Finding the thickness of a film with (10-10) faces that gives Zr2AlC (P6_3/mmc) a target mean nearest-neighbour distance

Using PBEsol in the unnamed plane-wave code, the thickness of a film with (10-10) faces was adjusted from run to run to bring the mean nearest-neighbour distance of Zr2AlC (P6_3/mmc) to 2.41 Å, within 0.01 Å. The available settings are limited to 5.7, 8.5, 11.4 and 14.2 Å.

A first calculation at 5.7 Å returns 2.35 Å.

An undershoot at the very first run, which used the outermost setting, leaves a single direction open. Moving one step in that direction, to 11.4 Å, gives 2.39 Å.

The change was in the right sense but insufficient, so 14.2 Å is tried, with a result of 2.41 Å.

At 14.2 Å, with 2.41 Å, the target of 2.41 Å is met. The search took three runs.